Question: for which biaxial strain in the (0001) plane is the maximum zone-centre phonon frequency without LO shift of Sc2GaN3 (P-3m1) equal to 663 cm⁻¹, within 1 cm⁻¹? I settle it with calculations at the PBEsol level in Quantum ESPRESSO. Only the following settings can be computed: -1, -0.5, 0, +0.5 and +1 %.

At +0.5 % I obtain 643 cm⁻¹. Too low. I need a second run to see which way to move, and at +1 % I obtain 636 cm⁻¹. From the last two points, a straight line gives roughly -0.93 %. The closest setting I can use is -1 %, and it gives 663 cm⁻¹. That is close enough to the target of 663 cm⁻¹, and I stop.